# Band gap of GaTe (single layer) as a function of biaxial strain in its plane

The aim was to find the biaxial strain in its plane at which the band gap of GaTe (single layer) reached 1.375 eV, within 0.009 eV. This was answered with PBE calculations in ABINIT 10.8.3. Only the settings -0.75, 0, +0.75 and +1.5 % were available for the runs.

The run at 0 % came first and gave 1.418 eV.
The value was too high. With only one run, the direction was unknown, so a second run followed at -0.75 %, giving 1.468 eV.
From the last two runs, a linear estimate pointed to about +0.64 %. At +0.75 %, the nearest setting available, the result was 1.370 eV.
With this the target was reached within the tolerance. The search took three runs in total.

All runs described above are listed below in the order in which they were made.

| strain (%) | band gap (eV) |
|---|---|
| 0 | 1.418 |
| -0.75 | 1.468 |
| 0.75 | 1.370 |